The aim is a crystal among 10 crystals of space group I4/mmm whose maximum atomic spin moment is 4.7 μB, within 0.2 μB. The maximum atomic spin moment is obtained with PBE+U in VASP 6.6.1 for one candidate after another. Below is the volume per atom of each candidate, taken from earlier calculations.

| candidate | volume per atom (Å³) |
|---|---|
| BaLu2MnF10 | 13.19 |
| Sr5Cr2SbO10 | 14.43 |
| GdYNi2P8 | 18.55 |
| K3Mn2F7 | 16.50 |
| Ba2CoBiO6 | 14.60 |
| Rb3Ni2F7 | 15.81 |
| SrCr2Mo2O9 | 14.14 |
| Ba5Fe2RuO10 | 16.57 |
| Sr2Ca2V3O10 | 12.47 |
| Gd4Co4Ge7 | 17.35 |

The choice among crystals of space group I4/mmm is guided by earlier results. Within crystals of space group I4/mmm, a larger volume per atom mostly comes with a larger maximum atomic spin moment. For Rb3Ni2F7, the first candidate, the maximum atomic spin moment comes out as 1.8 μB. The target lies above this value, so GdYNi2P8, at a larger volume per atom of 18.55 Å³, is calculated next: 7.0 μB. A linear estimate from the last two results gives a volume per atom of about 17.34 Å³. Of the remaining candidates, Gd4Co4Ge7 (17.35 Å³) is closest. It yields 6.9 μB. Since the value is above the target, K3Mn2F7 is chosen for its smaller volume per atom of 16.50 Å³. Its result is 4.7 μB. This is the crystal sought. The search took four runs.